Biaxial strain in the (0001) plane required for a target density in MgZnAl3GaO8 (R3m)

The biaxial strain in the (0001) plane at which MgZnAl3GaO8 (R3m) has a density of 4.38 g/cm³ (tolerance 0.01 g/cm³) is determined from a series of PET-OMat-S calculations with UPET. Calculations are available only at -1.6, -0.8, 0, +0.8 and +1.6 %.

An initial calculation at 0 % gives 4.36 g/cm³.

The result is too low. The next setting, -0.8 %, was taken on the side indicated by the fact that stretching a crystal usually lowers its density. It gave 4.41 g/cm³.

Between the adjacent settings -0.8 % and 0 % the result passes the target 4.38 g/cm³, but neither value is within the tolerance. The nearest result belongs to 0 % and is 4.36 g/cm³. Interpolating linearly, the target would be reached at about -0.32 %.